Using VASP and PBEsol, we search for the pressure at which ZrNbSi2 (Pmmm) reaches a density of 6.16 g/cm³ within 0.02 g/cm³. Calculations are available only at the following settings: 0, 2.5, 5, 7.5 and 10 GPa.

A first calculation at 0 GPa returns 6.07 g/cm³.

The value so far is too low. Because pressure raises the density, the next setting should lie on the side this indicates, so we try 2.5 GPa. It gives 6.17 g/cm³.

Here the result meets the target within the tolerance, and the search is complete after two runs.